## Choosing the pressure that gives Mg3Zn3Cd2O8 (Cm) a target lattice parameter c

The pressure is varied until the lattice parameter c of Mg3Zn3Cd2O8 (Cm) lies within 0.009 Å of 5.783 Å. The lattice parameter c is obtained with PET-OMat-S in UPET 0.3.1. Only the settings 0, 3, 6 and 12 GPa are available for calculation.

The search starts at 6 GPa, which gives 5.727 Å. The last result was too low. The relevant physical fact is that pressure usually shortens the lattice parameters. Accordingly, 0 GPa was chosen next. This run gave 5.832 Å. The last two runs, joined by a straight line, point to about 2.8 GPa. The closest available setting, 3 GPa, gives 5.777 Å. This result matches the target of 5.783 Å within the tolerance. The search ends here, after three runs.

The following table gives every run described above, in the order of execution.

| pressure (GPa) | c (Å) |
|---|---|
| 6 | 5.727 |
| 0 | 5.832 |
| 3 | 5.777 |